Exercise: setting the volume per atom of PdSe2 (Pa-3) by changing the share of Se replaced by S

At which share of Se replaced by S does the volume per atom of PdSe2 (Pa-3) reach 19.5 Å³, within 0.1 Å³? We answer this with PBEsol calculations in VASP. You can only run the calculation at the following settings: 0, 37.5, 50, 87.5 and 100 %.

Our first run is at 50 %. The result is 18.1 Å³. We are below the target. To find out which direction helps, we run at 37.5 % as well, which gives 18.4 Å³. The result moved the right way without reaching the target. A run further on, at 0 %, gives 19.4 Å³. This is within the tolerance, so the search ends here.